For YSc4Al2N7 (R3m), the pressure is to be found at which the change in volume per atom equals −4.3 % within 0.3 %. To this end, a series of calculations is performed in UPET 0.3.1 with PET-OMAD-S. Runs were possible at 4, 8, 12 and 16 GPa only, and the discussion below is confined to these settings.

Beginning at 8 GPa, the first run returns −3.6 %. The result is too high. Since one run alone does not indicate the direction in which to proceed, a further calculation follows at 12 GPa, which yields −5.2 %. Although the target of −4.3 % falls between the results obtained for 8 GPa and 12 GPa, which are neighbouring settings, neither result lies within the tolerance. Of the two, 8 GPa comes closest, giving −3.6 %. A straight line drawn between the two results would meet the target at roughly 9.8 GPa.